This section looks for the biaxial strain in its plane at which ZrS2 (single layer) has a mean nearest-neighbour distance of 2.552 Å. A deviation of 0.001 Å is allowed. The calculations use LDA in SIESTA. The calculations can only be done at -1, 0, +1 and +2 %.

The first run, at 0 %, gives 2.537 Å.
So far the result is too low. Since stretching a crystal usually moves its atoms apart, the next setting should be +1 %. The run with +1 % gives 2.545 Å.
A straight line through the last two runs reaches the target at about +1.9 %. The nearest available setting is +2 %. It gives 2.552 Å.
The target of 2.552 Å is met within the tolerance. The search took three runs.